# Identification of a crystal with a target mean nearest-neighbour distance among crystals that contain zirconium

Among 10 crystals that contain zirconium, one is to be found whose mean nearest-neighbour distance equals 2.206 Å within a tolerance of 0.030 Å. The candidates are calculated one after another, with WC in GPAW 26.7.0. The mean atomic mass of each candidate is already known and is listed below.

| candidate | structure | mean atomic mass (u) |
|---|---|---|
| ZrCoBi | half-Heusler | 119.71 |
| Sr2ZrTiO6 | P4mm | 41.03 |
| ZrN | rock salt | 52.62 |
| Zr2NiPt | P4/mmm | 109.06 |
| ZrSiO4 | F-43m | 30.55 |
| ZrCoSb | half-Heusler | 90.64 |
| ZrMoSi3Ge | Amm2 | 57.34 |
| ZrNiF6 | Fm-3m | 32.99 |
| Zr2TiZn | P4/mmm | 73.92 |
| BaSrZr2O6 | Fm-3m | 50.34 |

Earlier results for crystals that contain zirconium show a tendency for a higher mean atomic mass to go with a larger mean nearest-neighbour distance, and this tendency guides the search.

1. The first candidate is Sr2ZrTiO6, and its mean nearest-neighbour distance is found to be 2.100 Å.
2. A value below the target calls for a crystal with a higher mean atomic mass. The choice falls on ZrN (52.62 u), which yields 2.274 Å.
3. A straight-line estimate gives a mean atomic mass of approximately 48.09 u for the target. Of the candidates left, BaSrZr2O6 lies nearest, at 50.34 u, and a value of 2.248 Å is found.

On the basis of the results obtained and the rule used to guide the search, the required crystal is expected to have a mean atomic mass between 41.03 u and 50.34 u. None of the candidates not yet calculated falls within this interval. The closest value found is that of BaSrZr2O6, 2.248 Å, and the search is therefore ended after three runs.